I ran GLLB-SC in GPAW 26.7.0 to find the biaxial strain in the (010) plane at which Zn2SeS (Pmn2_1) reaches a minimum direct gap of 2.675 eV. The tolerance was 0.004 eV. I took structures that had already been relaxed with r2SCAN. The settings available to me are -0.8, 0, +0.8 and +1.6 %, and nothing in between.

The first run, at −0.8 %, gives 2.758 eV. Since the first run already used a setting at the end of the range, there was nowhere to go but back. Its value had been too high. I moved to +0.8 %. That run gives 2.712 eV. A straight line through the last two runs reaches the target at about +2.09 %. The nearest available setting is +1.6 %, which gives 2.677 eV. That result meets the target within the tolerance. No further runs are needed.

This table gives each run in the order I made it.

| strain (%) | minimum direct gap (eV) |
|---|---|
| −0.8 | 2.758 |
| 0.8 | 2.712 |
| 1.6 | 2.677 |